**The effective electron mass of crystals that contain gallium and the selection of a candidate**

The question here is which of 12 crystals that contain gallium has an effective electron mass of 0.09 mₑ, within 0.02 mₑ. The effective electron mass is calculated for one candidate at a time with RPBE in SIESTA. Relaxed structures were taken from a prior step with PBE.

Earlier calculations give the minimum direct gap of each candidate, as listed below.

<table>
<tr><th>candidate</th><th>structure</th><th>minimum direct gap (eV)</th></tr>
<tr><td>LuAl2GaO6</td><td>R3</td><td>3.9</td></tr>
<tr><td>Ga2In3As2P3</td><td>Imm2</td><td>0.4</td></tr>
<tr><td>Ga2B2PN3</td><td>Cm</td><td>1.2</td></tr>
<tr><td>Al2Ga2InSb5</td><td>Cm</td><td>0.4</td></tr>
<tr><td>ScGaO3</td><td>C2/m</td><td>3.4</td></tr>
<tr><td>AlGaS3</td><td>C2/m</td><td>1.4</td></tr>
<tr><td>ScAl2GaO6</td><td>R3</td><td>4.3</td></tr>
<tr><td>Al3Ga2BN6</td><td>P3m1</td><td>3.0</td></tr>
<tr><td>Al4GaAs5</td><td>Imm2</td><td>1.6</td></tr>
<tr><td>Al2Ga5N7</td><td>R-3m</td><td>1.5</td></tr>
<tr><td>Al3GaIn2N6</td><td>P31m</td><td>1.6</td></tr>
<tr><td>Ga3InN4</td><td>P3m1</td><td>0.7</td></tr>
</table>

For crystals that contain gallium, earlier results indicate that a larger minimum direct gap usually comes with a larger effective electron mass. The search uses this as a guide.

First, ScAl2GaO6 is calculated, giving an effective electron mass of 0.43 mₑ. Too high a result points to a smaller minimum direct gap, and AlGaS3, at 1.4 eV, is calculated next, yielding 0.17 mₑ. Since the value is too high, a crystal with a smaller minimum direct gap is chosen next. This is Ga3InN4, with 0.7 eV, and it gives 0.11 mₑ. Since the result is close enough to the target of 0.09 mₑ, this is the crystal sought, found after three runs.